I want to find the pressure at which the lattice parameter c of WSi2 (I4/mmm) reaches 7.851 Å, within 0.003 Å, using MACE-MPA-0 calculations in MACE. Runs are possible at 0, 2, 4, 6 and 8 GPa and at no other setting.

I started at 0 GPa and got 7.879 Å.

The current value is too high, and pressure usually shortens the lattice parameters. That points me to 4 GPa, which came out at 7.851 Å. That matches 7.851 Å within tolerance. Done.